Finding the right share of K replaced by W for the density of K (bcc)

This search looks for the share of K replaced by W that gives K (bcc) a density of 13.721 g/cm³, within 0.900 g/cm³. Each run is a calculation with PBEsol in Quantum ESPRESSO 7.5. The calculations could be run only at 0, 50, 75 and 100 %.

The search begins at 0 %, which gives 0.919 g/cm³. The first run sat at one end of the range of settings, and its result came out too low. That leaves settings on one side only. The next run, at 75 %, gives 14.241 g/cm³. This meets the target closely enough, and the search ends. An exact 13.721 g/cm³ would lie at about 72.1 %, if we interpolate between the runs.